The task is to find the strain along [001] under uniaxial stress at which Ba2AgSi3 (Fddd) has a mean nearest-neighbour distance of 2.7723 Å, within 0.0006 Å. The calculations are carried out with PBE in VASP. The runs are restricted to -2.4, -1.2, 0, +1.2 and +2.4 %, and no other settings can be used.

The first calculation is made at 0 % and gives 2.7754 Å. At this stage the value is too high. We know that stretching a crystal usually moves its atoms apart, so we move to -2.4 % and obtain 2.7696 Å. A straight line through the last two runs reaches the target at about -1.3 %. The nearest available setting is -1.2 %, which gives 2.7724 Å. This result is close enough to the target, so no further runs are needed.